### Choosing the biaxial strain in the (001) plane for a desired volume per atom in In2CO (P4/mmm)

The target is a volume per atom of 13.85 Å³ for In2CO (P4/mmm), with a tolerance of 0.03 Å³, and the setting to be varied is the biaxial strain in the (001) plane. The calculations are done with MACE-MPA-0 in MACE. For this question, the available settings are -2, -1, 0, +1 and +2 %. Runs at any setting in between cannot be made.

The search begins at 0 %, where the result is 13.70 Å³. So far the value is too low. Since stretching a crystal usually gives it more volume, the next setting should lie on the side that corrects this, and +2 % was chosen. It gave 14.03 Å³. The last two runs define a straight line that crosses the target at about +0.9 %. Of the available settings, +1 % is closest, and it yields 13.86 Å³. This is within the tolerance, and the search ends here after three runs.

Each of the runs mentioned above is listed in the table that follows, in the order of calculation.

```
strain (%)  volume per atom (Å³)
0                          13.70
2                          14.03
1                          13.86
```